A transverse speed of sound of 1.33 km/s, with a tolerance of 0.05 km/s, is to be found among 14 crystals that contain selenium. Each candidate is calculated separately with PET-OMat-S in UPET. Values of mean nearest-neighbour distance known from earlier calculations are listed below for each candidate:

\begin{tabular}{lr}
\hline
candidate & mean nearest-neighbour distance (Å) \\
\hline
Zn3HgSeS3 (P3m1) & 2.405 \\
Cu2SeS (R-3m) & 2.470 \\
AlGaIn2SeS5 (P1) & 2.471 \\
GeSn2TeSe3 (P1) & 2.760 \\
Mg3ZnSe4 (R-3m) & 2.732 \\
Zn6Cd2TeSeS6 (Pm) & 2.415 \\
CuPSe (Pnma) & 2.248 \\
NaCuSe (P4/nmm) & 2.703 \\
Cs6ZnSe4 (P6\_3mc) & 3.149 \\
Zn5TeSe2S2 (I-4m2) & 2.454 \\
ZnCd2HgSe2S2 (Pm) & 2.525 \\
ZnCd5Se4S2 (P3m1) & 2.587 \\
TlSe (I4/mcm) & 2.930 \\
ZnBe3Se2S2 (R3m) & 2.182 \\
\hline
\end{tabular}

Among crystals that contain selenium, transverse speed of sound mostly falls as mean nearest-neighbour distance rises according to earlier results. This trend was used to pick the next candidate.

Starting with ZnCd5Se4S2, a value of 1.85 km/s is found. As the result is above the target, GeSn2TeSe3 was chosen next for its larger mean nearest-neighbour distance (2.760 Å). This gives 1.37 km/s. This is therefore the crystal that was being looked for, with the target of 1.33 km/s met within tolerance.